At which biaxial strain in the (001) plane does the maximum atomic spin moment of FeCoB (Ima2) reach 1.88 μB, within 0.01 μB? I answer this with PBEsol calculations in VASP. Available settings: -1.5, 0, +1.5 and +3 %. Calculations at other settings are not possible.

I start at 0 % and obtain 1.94 μB. The value is above the target. To find the direction, I run a second point at -1.5 %, which gives 1.89 μB. It matches the target of 1.88 μB within the tolerance. Search complete.